The question here is which pressure brings the band gap of YAlIn2N4 (I4/mmm) to 1.21 eV within 0.02 eV. It is answered with HSE03 calculations in the unnamed plane-wave code. The calculations used crystal structures that had been relaxed beforehand with PBE. The choice is limited to 0, 2, 4 and 8 GPa, because runs were possible only at these settings.

Starting at 2 GPa gives a value of 0.94 eV. The value is too low. Since a single run does not show the direction, a second run follows at 4 GPa, giving 1.03 eV. A linear estimate based on the last two runs points to about 8.0 GPa. We therefore run at 8 GPa, the closest available setting, and obtain 1.20 eV. The difference from the target is within the tolerance, and the search was complete after three runs.

The complete set of runs, in the order in which they were made, is shown in the table below.

| pressure (GPa) | band gap (eV) |
|---|---|
| 2 | 0.94 |
| 4 | 1.03 |
| 8 | 1.20 |